# Pressure as a control on the volume per atom of TiNb4C2N3 (R-3m)

The aim here is to find the pressure at which TiNb4C2N3 (R-3m) attains a volume per atom of 10.337 Å³, to within 0.010 Å³. The volume per atom is computed with PBEsol in SIESTA. Calculations are available only at the following settings: 0, 2.5, 5 and 7.5 GPa.

The search opens with a run at 0 GPa, which gives 10.581 Å³. The current value is too high, and the physics offers a clear guide here: pressure lowers the volume per atom. Following this, the search turns to 5 GPa, where the value is 10.419 Å³. A straight line through the last two runs reaches the target at about 7.5 GPa. The nearest available setting is 7.5 GPa, which gives 10.342 Å³. With the result now inside the tolerance, the search ends. It required three runs in all.

The following table summarizes each of the runs described above, in order of execution.

| pressure (GPa) | volume per atom (Å³) |
|---|---|
| 0 | 10.581 |
| 5 | 10.419 |
| 7.5 | 10.342 |